Among 15 crystals that contain oxygen, we look for one with a volume per atom of 16.4 Å³, to within 0.5 Å³. Calculations use r2SCAN+D3(BJ)-ATM in the unnamed plane-wave code, one candidate per run.

The table below gives the known mean atomic mass of every candidate.

| candidate | mean atomic mass (u) |
|---|---|
| SnO2 (I-42d) | 50 |
| YAuO2 (R-3m) | 79 |
| Si3SnO8 (Cmmm) | 28 |
| ZnSiO3 (R3c) | 28 |
| MgSnO2 (Imma) | 44 |
| LaScAl2O6 (R32) | 33 |
| BaZrO3 (cubic perovskite) | 55 |
| SrCaHf2O6 (Cmmm) | 58 |
| SiO2 (P4_2/mnm) | 20 |
| Si3GeO8 (P1) | 24 |
| H3C8NOF2 (P2_1/c) | 11 |
| InGaZnO4 (R3m) | 45 |
| SrCaTi2O6 (Amm2) | 32 |
| SrZrO3 (I4/mcm) | 45 |
| HfGeO4 (F-43m) | 53 |

The choice is guided by earlier results for crystals that contain oxygen, where a higher mean atomic mass mostly went along with a larger volume per atom. For SrCaTi2O6, the first crystal calculated, the volume per atom is 11.7 Å³. Because the result is too low, SnO2 is calculated next. Its mean atomic mass of 50 u is higher, and it yields 21.6 Å³. Following a straight line through the last two points, we look for a mean atomic mass near 41 u. That leads to MgSnO2 (44 u), with a result of 16.4 Å³. This is the crystal we were looking for, so the search ends here.